We seek the biaxial strain in the (10-10) plane at which ZnGeO3 (R3c) has a volume per atom of 10.212 Å³, within 0.030 Å³. The calculations use PBE in GPAW. We can run the calculation at -2, -1, 0, +1 and +2 %, and at no other setting.

At 0 %, the first run yields 9.937 Å³.

The value so far is too low. We know that stretching a crystal usually gives it more volume. The next setting is therefore +1 %. It gives 10.067 Å³.

Draw a straight line through the last two points. It meets the target near +2.1 %. At +2 %, the closest setting, we get 10.201 Å³.

This matches the target of 10.212 Å³ within the tolerance. The search ends after three runs.